**Finding the biaxial strain in the (001) plane that gives Cs2AgBiCl6 (Fm-3m) a chosen band gap**

Task: find the biaxial strain in the (001) plane at which Cs2AgBiCl6 (Fm-3m) has a band gap of 1.61 eV, give or take 0.01 eV. Each run uses LDA in FLEUR MaX-R8.1. The calculations used structures already relaxed with a different method, HSE06. Runs are only possible at -2.25, -1.5, -0.75 and 0 %.

To begin, we take 0 %. This yields 1.65 eV. The first setting was the outermost one available. Its value was too high. So the remaining choices all lie on one side. We try -1.5 % next and obtain 1.55 eV.

A linear estimate from the last two points puts the target near -0.60 %. We run at -0.75 %, the closest setting on offer, and get 1.60 eV. This meets the target of 1.61 eV. We stop here.